Target: a density of 3.72 g/cm³ for AlGa3P4 (Amm2), within 0.01 g/cm³. The setting to vary is the pressure. All runs use LDA in GPAW. Settings are fixed in advance. They are 0, 1.5, 3, 4.5 and 6 GPa, and runs are possible at these only.

The search starts at 1.5 GPa. The result is 3.78 g/cm³.

The value so far is too high. It is known that pressure raises the density. The next setting is therefore 0 GPa. It gives 3.72 g/cm³. This lies within the tolerance. The search took two runs.